**Search for the shear strain between [110] and [001] that gives Si3Ge (P-4m2) a target minimum direct gap**

The question is at which shear strain between [110] and [001] the minimum direct gap of Si3Ge (P-4m2) reaches 1.24 eV, within 0.01 eV. Calculations with LAK in VASP answer it. The set of accessible settings is limited to 0, +1.5, +3 and +4.5 %.

The search starts at 0 %. The result is 1.28 eV.

Step one took the extreme setting. The value came out too high. This leaves settings on a single side. +1.5 % is chosen next. The result is 1.23 eV.

This lies within the tolerance. The search ends after two runs.

An exact 1.24 eV would follow at roughly +1.20 %, by interpolation between runs.